### Setting the lattice parameter a of KYMgN2 (P-4m2) by varying the pressure

Our question concerns KYMgN2 (P-4m2): which pressure yields a lattice parameter a of 4.042 Å within 0.004 Å? We proceed by running MACE-MPA-0 calculations in MACE 0.3.16. Since calculations could be done at 0, 1, 2, 3 and 4 GPa only, the question must be answered among these values.

Starting at 0 GPa, we find 4.115 Å.

The value so far is too high. Since pressure usually shortens the lattice parameters, the next setting to try is 2 GPa, which gives 4.077 Å.

Drawing a straight line through the last two results, we expect the target near 3.8 GPa. We therefore run at 4 GPa, the closest available setting, and obtain 4.044 Å.

That is close enough to 4.042 Å, and the search stops after three runs.